Using WC in GPAW 26.7.0, candidates among 13 crystals with the zinc-blende structure are calculated one by one until one has a formation energy within 0.0600 eV/atom of -0.4560 eV/atom. Earlier calculations give the following values of volume per atom for the candidates.

```
candidate,volume per atom (Å³)
InBi,37.629
BP,11.575
InSb,34.270
InAs,28.110
GaP,20.598
AlAs,22.940
VN,10.639
SiSn,26.929
TaGe,24.305
GeC,12.030
TaSn,30.330
InP,25.343
GeSn,28.561
```

Among crystals with the zinc-blende structure, a larger volume per atom has mostly gone with a higher formation energy in earlier results, so the search uses this as a guide.

The first candidate is InBi, with a formation energy of 0.0439 eV/atom. To bring the value down, TaSn is taken next, since its volume per atom is smaller (30.330 Å³). The result is 1.6137 eV/atom. The rule of thumb fails for TaSn, whose result moved away from the target. Since volume per atom does not settle it alone, the search goes on. To bring the value down, VN is taken next, since its volume per atom is smaller (10.639 Å³). The result is -0.9132 eV/atom. From the last two results, a linear estimate points to a volume per atom of about 14.202 Å³. Of the remaining crystals, GeC, at 12.030 Å³, is nearest. It gives 0.3740 eV/atom. That is too high, so a crystal with a smaller volume per atom comes next: BP, with a volume per atom of 11.575 Å³. It gives -0.4463 eV/atom. Since this result meets the target within the tolerance, this crystal is the answer.